Using the unnamed code with PBEsol, the minimum direct gap is calculated for one of 16 crystals of space group C222 after another, until one comes within 0.20 eV of 4.30 eV.

The table below lists the formation energy of each candidate, taken from earlier calculations.

```
candidate   formation energy (eV/atom)
Ge3Sn9O16                      −1.4958
TiGe2O6                        −2.0810
TiPb2O6                        −1.3001
TiC2O6                         −1.5965
Zr2HfTiO8                      −3.3827
ZrHfTi2O8                      −3.2877
ZrHfSi2O8                      −2.9583
AlGa2In3P6                     −0.3178
Hf2TiGeO8                      −2.9218
Ge2CO6                         −1.3040
ZrSi2O6                        −2.9540
Al5InP6                        −0.5130
TiSi2O6                        −2.8953
HfSi2O6                        −2.9683
ZrHf2TiO8                      −3.3958
HfSn3O8                        −2.1184
```

The choice here is guided by earlier results for crystals of space group C222, where a higher formation energy has mostly come with a smaller minimum direct gap. The search starts with ZrSi2O6, which gives 5.29 eV. To bring the value down, a crystal with a higher formation energy is needed. HfSn3O8, with a formation energy of −2.1184 eV/atom, gives 2.49 eV. The last two results, joined by a straight line, suggest a formation energy of about −2.6586 eV/atom. Next is therefore TiSi2O6, at −2.8953 eV/atom, the nearest remaining candidate, giving 4.30 eV. This is the crystal that was being looked for, so the search ends here.